This section seeks the biaxial strain in the (0001) plane that brings the mean nearest-neighbour distance of Ti3SiC2 (P6_3/mmc) to 2.1941 Å within 0.0010 Å, using a series of LDA calculations in CP2K. The set of settings at which calculations were possible is limited to 0, +0.8, +1.6 and +2.4 %.

At 0 %, the initial run yields 2.1726 Å.

The value obtained so far is too low. Since stretching a crystal usually moves its atoms apart, the next run uses +0.8 %, which gives 2.1796 Å.

A linear estimate from the last two runs places the target near +2.46 %. The closest setting that can be used is +2.4 %, and there the value is 2.1940 Å.

Since this agrees with the target of 2.1941 Å to within the tolerance, the search concludes after three runs.